The density of Ba2HfTiO6 (P4/mmm) as a function of biaxial strain in the (100) plane

I now ask what biaxial strain in the (100) plane brings the density of Ba2HfTiO6 (P4/mmm) to 7.23 g/cm³, allowing a tolerance of 0.02 g/cm³. To find out, I carried out a series of PBEsol calculations in the unnamed code. Calculations are available only at the following settings: -1.6, -0.8, 0, +0.8 and +1.6 %.

The first run, at 0 %, gives 7.38 g/cm³. The value so far is too high. Since stretching a crystal usually lowers its density, I move to +1.6 %, which gives 7.22 g/cm³.

This meets the target of 7.23 g/cm³ within the tolerance, which concludes the search. Interpolation between the calculated points places exactly 7.23 g/cm³ at approximately +1.500 %.